# Finding a target maximum zone-centre phonon frequency without LO shift among crystals that contain titanium

Among 14 crystals that contain titanium, we look for one whose maximum zone-centre phonon frequency without LO shift equals 282 cm⁻¹, within 20 cm⁻¹, calculating one candidate after another with vdW-DF-C09 in SIESTA. Earlier calculations provide the following values of the volume per atom for the candidates.

| candidate | structure | volume per atom (Å³) |
|---|---|---|
| TiN | rock salt | 9.40 |
| TiSi | NiAs type | 14.79 |
| TiSe | NiAs type | 17.09 |
| TiGe | NiAs type | 17.67 |
| Ti3NiSi8 | Pm-3m | 16.54 |
| HfTiN2 | Pmmn | 10.49 |
| PbTiO3 | P4mm | 12.25 |
| HfTiPb2O6 | P4/mmm | 13.08 |
| Ti3Au | Pm-3n | 16.04 |
| Ti3NbN4 | Pm-3m | 9.73 |
| Ti2Ni | antifluorite | 15.97 |
| Ba2TiSnO6 | Fm-3m | 13.44 |
| TiSe2 | CdI2 type | 20.95 |
| TiSn | NiAs type | 21.89 |

For crystals that contain titanium, earlier results indicate that the volume per atom and the maximum zone-centre phonon frequency without LO shift mostly move in opposite directions. The search therefore picks candidates by their volume per atom.

First, we calculate HfTiPb2O6 and obtain 806 cm⁻¹. Too high, so we turn to TiSn, whose volume per atom of 21.89 Å³ is larger. It gives 267 cm⁻¹. With this result, the crystal matches the target, and the search finishes.